### Screening crystals of three elements by density

The aim is a crystal with a density of 6.71 g/cm³, within 0.20 g/cm³, chosen from 15 crystals of three elements. Candidates are calculated one by one with PBEsol in VASP. For every candidate the mean atomic mass is known in advance, as the following table shows.

| candidate | structure | mean atomic mass (u) |
|---|---|---|
| ScPbS2 | P4/mmm | 79.1 |
| AlGa2Co3 | P4/mmm | 57.2 |
| Ca6MgTl | R-3m | 58.6 |
| Sr2InPd2 | C2/c | 100.6 |
| Si3Sn2C3 | Cm | 44.7 |
| Zn3Te2S | I-4m2 | 80.6 |
| Na3Li2F5 | I4/mmm | 17.8 |
| Na3ZnCl5 | I4/mcm | 34.6 |
| ZnIn2Pt | P4/mmm | 122.5 |
| GdIn5Rh | P4/mmm | 119.2 |
| Cu2SnS3 | Cc | 57.0 |
| HfTiC2 | Cmmm | 62.6 |
| CrMoSb4 | P2/m | 105.8 |
| Al4CoNi3 | Pm | 42.9 |
| TiTaO4 | I4_1md | 48.8 |

Earlier results for crystals of three elements show that those with a higher mean atomic mass mostly have a higher density. I use this to guide my choice.

My first choice is ScPbS2, with a result of 6.07 g/cm³.

Too low, then. I move to Zn3Te2S, whose mean atomic mass is higher at 80.6 u, and get 5.39 g/cm³.

The result for Zn3Te2S moved away from the target, against the rule of thumb, so the mean atomic mass is not all that matters. I carry on with the search. Since the value lies below the target, I choose a crystal with a higher mean atomic mass. This is Sr2InPd2 (100.6 u), which gives 6.70 g/cm³.

That is within the tolerance, so this is the crystal I was looking for.